At which pressure does the lattice parameter a of PI3 (R-3) reach 6.54 Å, within 0.03 Å? r2SCAN+D3(BJ) calculations in GPAW 26.7.0 are used to find out. Runs are available only at 0, 2, 4 and 8 GPa.

A first calculation at 0 GPa yields 7.12 Å.

The result so far is too high. Since pressure usually shortens the lattice parameters, the next run uses 2 GPa, which gives 6.85 Å.

A straight line through the last two runs reaches the target at about 4.3 GPa. The nearest available setting, 4 GPa, gives 6.71 Å.

From the last two runs, a straight line places the target at roughly 6.4 GPa, so the nearest available setting, 8 GPa, is run next and gives 6.53 Å.

This meets the target of 6.54 Å within the allowed deviation. No further runs are needed.